Target: a volume per atom of 25.314 Å³ for AlInAsP (R3m), within 0.060 Å³. The setting varied is biaxial strain in the (11-20) plane, and the volume per atom is calculated with PET-OMat-S using UPET. Runs are available only at -0.8, 0, +0.8 and +1.6 %.

Run 1 was made at 0 % and gave 24.905 Å³.

The value so far is too low. Since stretching a crystal usually gives it more volume, the next run moves to +1.6 %, which gives 25.479 Å³.

Drawing a straight line through the last two results puts the target near +1.14 %. At +0.8 %, the nearest setting available, the result is 25.191 Å³.

Result of the search: no setting found. The target, 25.314 Å³, falls between the values for the neighbouring settings +0.8 % and +1.6 %, and neither is close enough. +0.8 % is nearer, at 25.191 Å³. Interpolating linearly, the target would be reached at about +1.14 %.